The pressure at which V2Zn2O7 (C2/m) reaches a target band gap

The band gap of V2Zn2O7 (C2/m) is to be brought to 1.92 eV, within 0.02 eV, by adjusting the pressure. Each setting is calculated with PBE using GPAW. Calculations are available only at the following settings: 0, 3, 6 and 12 GPa.

A first calculation at 0 GPa gives 2.22 eV.

The search proceeds to 6 GPa and obtains 1.93 eV. This follows from the first run, made at the edge of the range, having returned too high a value, which left only one side to explore.

The result agrees with the target of 1.92 eV within the tolerance, so the search stops here.